The question is at which strain along [001] under uniaxial stress the mean nearest-neighbour distance of BeS (zinc blende) reaches 2.1024 Å, within 0.0004 Å. I answer it with r2SCAN calculations in the unnamed plane-wave code. For this check, calculations are possible at -3, -2, -1 and 0 % only, and I cannot add intermediate settings.

A first calculation at -1 % yields 2.1052 Å.

Status: the value is too high. From physics, stretching a crystal usually moves its atoms apart. I therefore ran -3 % next, which returned 2.1000 Å.

A linear estimate from the last two points puts the target near -2.1 %. I ran the closest setting, -2 %, and got 2.1025 Å.

This is close enough to the target of 2.1024 Å, and the search ends after three runs.